**The biaxial strain in the (001) plane that gives CaLi2GeO4 (I-42m) a chosen mean nearest-neighbour distance**

Runs with rigid-ion Morse in LAMMPS 22 Jul 2025 determine the biaxial strain in the (001) plane at which CaLi2GeO4 (I-42m) has a mean nearest-neighbour distance of 1.899 Å, within 0.002 Å. Runs are possible at 0, +1.5, +3 and +4.5 % only.

The initial setting is 0 %, and the result is 1.872 Å.

The current value is too low. It is known that stretching a crystal usually moves its atoms apart. This points the search to +1.5 %, and the run there gives 1.885 Å.

By a linear estimate from the last two runs, the target lies at about +3.1 %. At the nearest setting, +3 %, the result is 1.899 Å.

This result is close enough to 1.899 Å, and the search ends after three runs.